## Screening of crystals that contain indium by longitudinal speed of sound

A crystal with a longitudinal speed of sound of 6.43 km/s, to within 0.10 km/s, is to be found among 9 crystals that contain indium. Each candidate is calculated in turn with PET-MAD-S 1.6 in UPET.

The following table gives the known mean atomic mass of each candidate.

| candidate | structure | mean atomic mass (u) |
|---|---|---|
| Al5Ga2InAs6N2 | Pm | 54.2 |
| InAg7Au2Sn2 | Amm2 | 125.1 |
| AlIn2N3 | Immm | 49.8 |
| Sr2AlInSn2 | P6_3mc | 92.4 |
| TiInN2 | P4/mmm | 47.7 |
| In8Sb3N5 | Pm | 84.6 |
| Be2InCuS4 | I-42m | 40.6 |
| In2AsP | Pca2_1 | 83.9 |
| Ga2In4Sb3As2P | C2 | 95.4 |

A trend known from earlier results for crystals that contain indium was used: a higher mean atomic mass mostly goes with a lower longitudinal speed of sound.

Sr2AlInSn2 is calculated first. A longitudinal speed of sound of 3.75 km/s is obtained. A crystal with a lower mean atomic mass is required, as the last value is too low. TiInN2, whose mean atomic mass is 47.7 u, yields 7.29 km/s. The straight line through the two latest results indicates a mean atomic mass of about 58.6 u. Among those left, Al5Ga2InAs6N2, at 54.2 u, is nearest. It yields 5.63 km/s. A straight line through the last two results puts the target at a mean atomic mass of about 51.1 u. Of the remaining candidates, AlIn2N3 comes closest with 49.8 u, and it gives 7.09 km/s. Outcome of the search: no match found. The interval from 49.8 u to 54.2 u in mean atomic mass was pointed to by the data and by the selection rule, and no untried candidate is located there. The closest value, 7.09 km/s, belongs to AlIn2N3.